Our goal was an in-plane stress of −7.681 GPa, within 1.000 GPa, for NbMo3N4 (P-6m2). The question was which biaxial strain in the (10-10) plane gave this, and we found out by calculation with PET-OMat-S in UPET 0.3.1. We could only run calculations at -2, -1, +1 and +2 %, so we limited the search to these settings.

We started at +2 % and got 13.136 GPa.

At this point the value was too high. We knew that more stretching needs more tensile stress, so we chose −1 % as the next setting, on the side that this pointed to. It gave −7.207 GPa. This met the target of −7.681 GPa within the tolerance, so we stopped.